This search looks for the strain along [010] under uniaxial stress that gives NbMo3 (Cmmm) a uniaxial stress of 4.8 GPa ± 0.6 GPa. The runs are made with PBEsol in GPAW. Results can be obtained at -2, -1, +1 and +2 % only.

A first calculation at −2 % yields −6.0 GPa. So far the value is too low. It is known that more stretching needs more tensile stress. This points to −1 % as the next setting. The result is −2.9 GPa. The last step went the right way, but not far enough. The next run goes further, to +1 %. It gives 2.7 GPa. A linear estimate from the last two runs puts the target at about +1.8 %. The closest setting on offer is +2 %. It gives 5.1 GPa. This matches the target of 4.8 GPa within the tolerance. The search stops here.